# On the share of Se replaced by Pd required for a given lattice parameter c of InSe (R3m)

The aim is to find the share of Se replaced by Pd at which the lattice parameter c of InSe (R3m) equals 25.225 Å, within a tolerance of 0.070 Å. The calculations use r2SCAN+rVV10 in the unnamed code. The set of settings at which calculations were possible is limited to 0, 7.14, 12.5 and 25 %.

A first run is made at 25 %, giving 23.774 Å. A value that is too low at an extreme setting leaves only one direction open. Accordingly, 12.5 % was examined next, and it gave 23.974 Å. Since the last step fell short, the next run proceeds further in the same direction, to 7.14 %. It gives 24.378 Å. The change was in the right direction but insufficient. Continuing in the same direction, a calculation at 0 % gives 25.250 Å. Since this agrees with the target of 25.225 Å to within the tolerance, the search concludes after four runs.

The runs described above are collected in the following table, in the order in which they were carried out.

| share replaced (%) | c (Å) |
|---|---|
| 25 | 23.774 |
| 12.5 | 23.974 |
| 7.14 | 24.378 |
| 0 | 25.250 |